Search among crystals that contain arsenic for a crystal with a set effective electron mass

Among 14 crystals that contain arsenic, a crystal with an effective electron mass of 0.354 mₑ, within 0.020 mₑ, is sought. Candidates are calculated one after the other with PBE in VASP. Values of minimum direct gap from earlier calculations are given below for each candidate.

<table>
<tr><th>candidate</th><th>structure</th><th>minimum direct gap (eV)</th></tr>
<tr><td>Ga4As3P</td><td>I-42m</td><td>0.50</td></tr>
<tr><td>Al2In3As3P2</td><td>R3m</td><td>0.35</td></tr>
<tr><td>AlGa2SbAs2</td><td>Cm</td><td>0.31</td></tr>
<tr><td>AlBSbAs</td><td>R3m</td><td>1.06</td></tr>
<tr><td>Ga4AsP3</td><td>P-43m</td><td>1.16</td></tr>
<tr><td>Al4In3As3P4</td><td>R3m</td><td>0.77</td></tr>
<tr><td>Ba3AsPO8</td><td>R3m</td><td>4.33</td></tr>
<tr><td>Rb3As5O9</td><td>P31m</td><td>3.10</td></tr>
<tr><td>Y4CdAs4S</td><td>R3m</td><td>1.47</td></tr>
<tr><td>Al5GaInAs7</td><td>Cm</td><td>1.05</td></tr>
<tr><td>AlGa5As5P</td><td>P3m1</td><td>0.49</td></tr>
<tr><td>NaAlAsI</td><td>Fmmm</td><td>1.35</td></tr>
<tr><td>MgAs2H4O8</td><td>P-1</td><td>3.58</td></tr>
<tr><td>AlGa6As5P2</td><td>Cm</td><td>0.71</td></tr>
</table>

Among crystals that contain arsenic, a larger minimum direct gap has mostly been found together with a larger effective electron mass in earlier results. The choice of the next candidate is guided by this. A first calculation was made for Al4In3As3P4, giving 0.090 mₑ. The value is too low. The search moves to a larger minimum direct gap. For Y4CdAs4S, with 1.47 eV, the result is 0.352 mₑ. With this result, the crystal sought is identified, and the search is stopped.